### A target Debye temperature among crystals of three elements

The question is which of 12 crystals of three elements has a Debye temperature of 275.8 K, within 20.0 K. We calculate the Debye temperature one candidate at a time, with PET-OMAD-S+D3(BJ) in UPET.

Each candidate's mean atomic mass is known in advance. Here they are.

```
candidate         structure  mean atomic mass (u)
Ga4InP5               I-4m2                  54.9
Ga4InSb5              I-4m2                 100.3
KTaO3      cubic perovskite                  53.6
Al4GaP5                Imm2                  33.3
Zr3Si3N8                 C2                  33.6
Al4As3P                Amm2                  45.5
AlGa2As3              I-4m2                  65.2
Ga2SbAs               P-4m2                  84.0
Ga3AlN4                P3m1                  36.5
Hf5GeN8                  Pm                  76.9
In2SbP                 P3m1                  95.6
Cd3Te2S                P3m1                 104.1
```

For crystals of three elements, earlier results suggest that where the mean atomic mass is higher, the Debye temperature is mostly lower. That points us toward the next candidate.

The first candidate is Al4As3P, and its Debye temperature comes out as 389.1 K.

Since the value is too high, we pick a candidate with a higher mean atomic mass. That is Ga4InP5, at 54.9 u, which yields 367.6 K.

The straight line through the two most recent results meets the target at a mean atomic mass near 95.0 u. So In2SbP is next, at 95.6 u, and it gives 206.3 K.

If we draw a straight line through the last two results, the target falls at a mean atomic mass of roughly 78.1 u. The closest candidate left is Hf5GeN8, at 76.9 u, which yields 321.4 K.

A straight line through the last two results puts the target at a mean atomic mass of about 84.3 u. Of the remaining candidates, Ga2SbAs comes nearest (84.0 u), and it gives 278.8 K.

This crystal satisfies the requirement, and we can stop after five runs.